The lattice parameter a of V (bcc) should come to 2.9604 Å, within 0.0010 Å. The pressure that achieves this is sought with WC in Quantum ESPRESSO. The available settings are 0, 1.5, 3 and 6 GPa, and nothing in between can be run.

At 1.5 GPa, the first result is 2.9531 Å. The value so far is too low. Since pressure usually shortens the lattice parameters, the next setting is 0 GPa. It gives 2.9604 Å. Close enough to 2.9604 Å. The search stops after two runs.